# Finding a crystal with a chosen formation energy among crystals of space group I-42d

We search 14 crystals of space group I-42d for a formation energy of −0.70 eV/atom. The tolerance is 0.05 eV/atom. Candidates are calculated one at a time with SevenNet-0 in SevenNet 0.13.0.

The mean atomic mass is available for all candidates:

| candidate | mean atomic mass (u) |
|---|---|
| CdGeAs2 | 83.72 |
| GeS2 | 45.58 |
| Zn2SiO4 | 31.83 |
| BeSiN2 | 16.28 |
| InCuSe2 | 84.08 |
| CdSiAs2 | 72.58 |
| HgZnTe2 | 130.29 |
| MnCdTe2 | 105.64 |
| Si2GeN4 | 26.40 |
| CdGeP2 | 61.75 |
| ZnGeAs2 | 71.96 |
| LiGaSe2 | 58.65 |
| ZrSi2N4 | 29.06 |
| BeGeN2 | 27.41 |

Earlier results on crystals of space group I-42d help here. Where the mean atomic mass is higher, the formation energy is mostly higher. The next candidate is chosen on this basis. We calculate HgZnTe2 first. Its formation energy is −0.34 eV/atom. The last result is too high. So the next candidate has a lower mean atomic mass: MnCdTe2, at 105.64 u. It gives −0.30 eV/atom. This goes against the rule of thumb: MnCdTe2 lies further from the target. The mean atomic mass alone does not decide the outcome. We go on. We are above the target. We pick a crystal with a lower mean atomic mass. That is CdGeAs2, with 83.72 u, and it gives −0.10 eV/atom. The result for CdGeAs2 moved away from the target, against the rule of thumb. So the mean atomic mass is not all that counts. The search continues. We are above the target. We pick a crystal with a lower mean atomic mass. That is GeS2, with 45.58 u, and it gives −0.32 eV/atom. The result is too high. Si2GeN4 has a lower mean atomic mass, namely 26.40 u. It comes out at −0.73 eV/atom. This is the crystal we wanted. No further candidates are needed.